For Al4SbAs3 (P-43m), we seek the share of Al replaced by Ga giving a band gap of 0.749 eV, with a tolerance of 0.040 eV, from PBE calculations carried out in GPAW. Calculations are available only at 0, 25, 50, 75 and 100 %.

We begin at 100 %, which gives 0.000 eV. Starting from an extreme setting, the first run fell short of the target. With one side of the range excluded, 75 % was chosen next and gave 0.152 eV.

The last step went the right way, yet not far enough. A further run at 25 % gives 0.593 eV. A straight line through the last two runs reaches the target at about 7 %. The nearest available setting, 0 %, gives 0.751 eV. The target of 0.749 eV is thus met within the tolerance, and the search stops here.